# A wanted density within a set of crystals of two elements

The task is to find, among 13 crystals of two elements, one whose density is 4.9 g/cm³ to within 0.5 g/cm³. Each candidate is calculated in turn with PBE in VASP 6.6.1.

Here are the candidates together with their known mean atomic mass.

| candidate | structure | mean atomic mass (u) |
|---|---|---|
| GeC | Pm | 42 |
| Ce2Zn17 | R-3m | 73 |
| Li3In2 | R-3m | 50 |
| NiPt | P4/nmm | 127 |
| ZnCu | CsCl type | 64 |
| MnBe2 | P6_3/mmc | 24 |
| ZrOs2 | P6_3/mmc | 157 |
| Nb3Si | Pm-3n | 77 |
| ZrRe2 | P6_3/mmc | 155 |
| NaCl | NiAs type | 29 |
| LiZn2 | P6_3/mmc | 46 |
| LiMn | CsCl type | 31 |
| MnPd4 | I4/mmm | 96 |

Among crystals of two elements, a higher mean atomic mass has mostly gone with a higher density in earlier results. This tells us where to look first. The search starts at LiMn, and the density we obtain is 3.5 g/cm³. That is too low, so we turn to a crystal with a higher mean atomic mass: LiZn2, with 46 u. It gives 4.8 g/cm³. So this crystal fits the target within the tolerance, and we stop here.